Screening crystals of space group R-3c for a target density

Here is how I searched 14 crystals of space group R-3c for a density of 3.959 g/cm³, within 0.200 g/cm³. The runs used r2SCAN in VASP, one candidate at a time. Each candidate's mean atomic mass was already available:

```
candidate  mean atomic mass (u)
InF3                      42.95
ScAlO3                    23.99
TaCu5                     83.11
ScGaO3                    32.54
Zr3C2                     59.54
LiNO3                     13.79
Cr2O3                     30.40
LaCrS3                    57.42
Sc2O3                     27.58
ScBO3                     20.75
LaGaO3                    51.33
ScBiO3                    60.39
Zr3O                      72.42
CdPbO3                    73.52
```

Earlier results for crystals of space group R-3c show that those with a higher mean atomic mass mostly have a higher density. I used that to pick the next candidate.

First up was ScBO3. The result was 3.418 g/cm³. The result was below the target. So I went to a higher mean atomic mass and chose Sc2O3 (27.58 u). That gave 3.887 g/cm³. That matches 3.959 g/cm³ within the tolerance. This is the one. It took two runs.